This entry searches 9 crystals that contain gallium for a band gap of 5.277 eV within 0.200 eV. Each candidate is calculated in turn with PBE0 in VASP 6.6.1. All crystal structures are those relaxed with PBEsol before the present runs. The candidates and their mean atomic masses, known in advance:

| candidate | structure | mean atomic mass (u) |
|---|---|---|
| Al2GaB5N8 | Pm | 18 |
| Li4Al2Ga2Te5Se3 | P1 | 69 |
| Ga3SbAs2 | I-4m2 | 80 |
| Ga3In3Sb2As4 | Cm | 91 |
| Al3Ga2SbAs4 | R3m | 64 |
| Ga2SbAs | P-4m2 | 84 |
| Ga4As3P | Pmm2 | 67 |
| Al2GaN3 | P3m1 | 28 |
| Al2Ga3P4N | R3m | 40 |

Earlier results for crystals that contain gallium show that those with a higher mean atomic mass mostly have a smaller band gap. This trend guides the choice of candidates, and it applies only to crystals that contain gallium.

A first calculation for Ga3SbAs2 yields 1.483 eV. The result falls short of the target. Next is Al2GaN3, whose mean atomic mass is lower at 28 u, and it gives 4.999 eV. A linear estimate through the last two points gives a mean atomic mass of about 24 u, so Al2GaB5N8, at 18 u, is next. It yields 6.127 eV. Search ended without a match. The results so far and the search rule place the wanted crystal at a mean atomic mass between 18 u and 28 u, but none of the untried candidates falls in that range. The closest result was that of Al2GaN3, at 4.999 eV.